Using LDA in VASP, the bulk modulus is calculated for candidates from 11 crystals of space group Pm-3m that contain nitrogen in turn until one lies within 5.0 GPa of 204.2 GPa. For each candidate, the mean nearest-neighbour distance from earlier calculations is given below.

| candidate | mean nearest-neighbour distance (Å) |
|---|---|
| La3LuN4 | 2.55 |
| ScIn3N4 | 2.29 |
| LaLu3N4 | 2.41 |
| Ga3InN4 | 2.16 |
| Hf4CN3 | 2.25 |
| RhRu3N | 2.13 |
| Fe3RhN | 2.00 |
| YAl3N4 | 2.16 |
| YIn3N4 | 2.34 |
| YGa3N4 | 2.21 |
| Y3InN4 | 2.39 |

The candidates are crystals of space group Pm-3m that contain nitrogen. For such crystals of space group Pm-3m that contain nitrogen, earlier results link a larger mean nearest-neighbour distance with a lower bulk modulus in most cases. The choice relies on this link. For the first candidate, Ga3InN4, the bulk modulus comes out as 223.6 GPa. The value exceeds the target, so the search moves to a larger mean nearest-neighbour distance. Hf4CN3, at 2.25 Å, gives 299.9 GPa. For Hf4CN3, the result departs from the rule of thumb and moves away from the target. Factors besides mean nearest-neighbour distance play a role here. The search proceeds. To bring the value down, La3LuN4 is calculated next, with a larger mean nearest-neighbour distance of 2.55 Å. It yields 150.6 GPa. On a linear estimate, the target corresponds to a mean nearest-neighbour distance of about 2.44 Å. Among the candidates not yet tried, LaLu3N4 is closest with 2.41 Å. Its result is 178.3 GPa. Joining the two most recent results by a straight line indicates a mean nearest-neighbour distance of about 2.28 Å. Among those left, ScIn3N4 (2.29 Å) lies nearest and gives 200.8 GPa. This is within the tolerance. The search ends after five runs with this crystal.